The aim here is to find the shear strain between [1-100] and [11-20] at which the band gap of GaAlSb2 (R3m) reaches 1.472 eV, within 0.001 eV. The calculations use PBE0@PBE in GPAW. All structures used here had first been relaxed with PBEsol. Only the settings 0, +1.12, +2.25 and +3.38 % were available for the calculations.

Our first run is at +1.12 %, and it comes out at 1.469 eV. The result falls short of the target, and one run gives no direction, so the next run is at +2.25 %. It gives 1.429 eV. That moved away from the target, so the next run is on the other side, at 0 %, with 1.472 eV. That is close enough to the target of 1.472 eV, and the search stops after three runs.